The aim is to find the share of Te replaced by Se that brings the band gap of GaTe (single layer) to 2.03 eV with a tolerance of 0.03 eV. Calculations are carried out at the r2SCAN level in GPAW 26.7.0. The settings considered here are limited to 0, 33.3, 66.7, 83.3 and 100 %.

The first calculation, at 83.3 %, gives 2.26 eV. The value so far is above the target. To establish the direction of change, a second run is made at 33.3 %, returning 1.87 eV. A linear estimate based on the last two runs places the target near 54 %. The closest setting available is 66.7 %, which yields 2.03 eV. This value meets the target within the tolerance, and no further calculations are required.